This section seeks the biaxial strain in the (010) plane at which ScAlN2 (C2/m) attains a volume per atom of 10.16 Å³, to within 0.02 Å³, using CHGNet 0.3.0 as implemented in the chgnet package. Calculations are available only at -1.6, -0.8, 0, +0.8 and +1.6 %, so the answer can be given only in terms of these settings.

Starting at +1.6 %, the first run returns 10.25 Å³. It is established that stretching a crystal usually gives it more volume. As the value found up to this point is too high, the search continued at 0 %, where the calculation gave 10.06 Å³. From a straight line through the last two results, the target should be reached at about +0.84 %, and the run at the nearest available setting, +0.8 %, yields 10.16 Å³. This falls within the tolerance around the target of 10.16 Å³, so the search closes after three runs.

Taken together, the runs of this section appear in the following table in chronological order.

```
strain (%)  volume per atom (Å³)
1.6                        10.25
0                          10.06
0.8                        10.16
```